# Crystals that contain tantalum with a specified effective electron mass

Which of the 10 crystals that contain tantalum has an effective electron mass of 1.9 mₑ, to within 0.1 mₑ? Calculations with mBJ in VASP answer this, taking one candidate at a time. Structures: relaxed with r2SCAN prior to these calculations.

For each candidate, the band gap is available from earlier calculations. The values are these:

| candidate | structure | band gap (eV) |
|---|---|---|
| TaBiO4 | P-4m2 | 2.2 |
| Ba3SrTaNbO9 | P3m1 | 4.1 |
| LuYTaNbO8 | P2 | 4.3 |
| Sr2TaInO6 | Fm-3m | 5.6 |
| ScTaPb2O6 | Pmm2 | 3.6 |
| TaAlO4 | Cmmm | 3.3 |
| LaTa2AlS8 | C2 | 1.3 |
| LiTaN2 | R-3m | 2.3 |
| TaIrSn | half-Heusler | 1.1 |
| ScTaPb2O6 | C2/m | 3.4 |

Earlier results for crystals that contain tantalum show that those with a larger band gap mostly have a larger effective electron mass. This guides the choice of the next candidate. ScTaPb2O6 (Pmm2) is calculated first. Its effective electron mass is 0.4 mₑ. Too low. Next: Sr2TaInO6, with a larger band gap (5.6 eV). Result: 1.9 mₑ. The tolerance is met, and this crystal is the one looked for. The search took two runs.